# Finding the pressure that gives TaNbP2 (P-6m2) a target volume per atom

For TaNbP2 (P-6m2), I want the pressure that puts the volume per atom at 15.28 Å³, within 0.05 Å³. The runs use r2SCAN in the unnamed code. I can give results for 0, 4, 8 and 16 GPa only, since these are the settings at which runs are possible.

Starting at 0 GPa, I get 15.90 Å³.
The last result was too high. Since pressure lowers the volume per atom, the target lies toward 8 GPa, and that run gave 15.31 Å³.
It meets the target of 15.28 Å³ within the tolerance, so I made no further runs.